# A prescribed volume per atom for La2Sn2O7 (Fd-3m) and the strain along [001] under uniaxial stress required to reach it

Calculations with r2SCAN, performed with VASP, are used to establish at which strain along [001] under uniaxial stress the volume per atom of La2Sn2O7 (Fd-3m) comes to 13.94 Å³ within 0.01 Å³. The settings open to calculation are restricted to -3, -2, -1 and 0 %.

At 0 %, the first run yields 14.04 Å³. The value obtained so far is too high. Since stretching a crystal usually gives it more volume, the next run is made at -2 %, which gives 13.93 Å³. This value lies within the tolerance of the target, so the search is concluded after two runs.